# Finding the biaxial strain in the (0001) plane that gives GaAlAs2 (P3m1) a chosen volume per atom

Our task concerns GaAlAs2 (P3m1). We look for the biaxial strain in the (0001) plane at which its volume per atom is 24.120 Å³, within 0.060 Å³. The calculations use GFN1-xTB and run in tblite. Keep in mind that only a few settings are available. They are 0, +1.2, +2.4 and +3.6 %.

Our starting point is 0 %. There the calculation gives 22.807 Å³. The current value is too low. Here the physics helps, since stretching a crystal usually gives it more volume. The next setting is therefore +1.2 %. It gives 23.217 Å³.

A straight line through the two latest points crosses the target at roughly +3.8 %. So we go to +3.6 %, the nearest setting. This gives 24.081 Å³. That is what we wanted. The target of 24.120 Å³ is reached within the tolerance, and the search ends after three runs.